Calculations with PET-OMAD-S+D3(BJ) in UPET are used to establish the share of Te replaced by Se that gives BeTe (zinc blende) a mean nearest-neighbour distance of 2.2662 Å, to within 0.0100 Å. The available settings are restricted to 0, 25, 50, 75 and 100 %.

Starting at 0 %, the calculation yields 2.4010 Å.

The first run was made at an extreme of the available settings, and the value obtained was too high. Only the settings on one side therefore remain, and 50 % is taken next. It gives 2.2713 Å. With this result inside the tolerance, the search is complete after two runs.